Matching a required ionisation energy within a set of films with (11-20) faces

Search over 11 films with (11-20) faces for an ionisation energy of 4.76 eV, to within 0.06 eV. Calculations: PBEsol in SIESTA, one crystal at a time.

Earlier calculations already give the mean nearest-neighbour distance of every candidate. Listed below.

```
candidate         crystal structure   film  mean nearest-neighbour distance (Å)
CaHfO2F2(11-20)                 R3m  7.4 Å                                2.073
MgCdS2(11-20)                  P3m1  6.2 Å                                2.437
RbBrO3(11-20)                   R3m  6.1 Å                                1.938
GaInSbAs(11-20)                 R3m  8.8 Å                                2.585
Ga2PN(11-20)                    R3m  3.5 Å                                1.978
Ga2SbAs(11-20)                  R3m  6.3 Å                                2.522
RbBa2PCl2(11-20)              P-6m2  8.9 Å                                3.054
LiAlO2(11-20)                  R-3m  4.2 Å                                1.871
LiInO2(11-20)                  R-3m  9.5 Å                                2.075
InCuSeS(11-20)                 P3m1  6.0 Å                                2.389
InN(11-20)                 wurtzite  7.2 Å                                2.119
```

Past results for films with (11-20) faces: where the mean nearest-neighbour distance is larger, the ionisation energy is mostly lower. Choosing candidates on that basis.

For RbBa2PCl2(11-20), taken first, the calculated ionisation energy is 2.16 eV.

Going to a smaller mean nearest-neighbour distance because the value is too low: InN(11-20), mean nearest-neighbour distance 2.119 Å, result 5.43 eV.

A straight line through the last two results puts the target at a mean nearest-neighbour distance of about 2.311 Å. Nearest of those left is InCuSeS(11-20), at 2.389 Å, and it gives 5.13 eV.

Linear estimate from the last two results: target near a mean nearest-neighbour distance of 2.722 Å. Closest remaining candidate is GaInSbAs(11-20) (2.585 Å). Result: 4.68 eV.

The last two results, joined by a straight line, meet the target at a mean nearest-neighbour distance of about 2.550 Å. Of the remaining crystals, Ga2SbAs(11-20) (2.522 Å) is closest. It gives 4.72 eV.

This crystal meets the target of 4.76 eV. Search ended after five runs.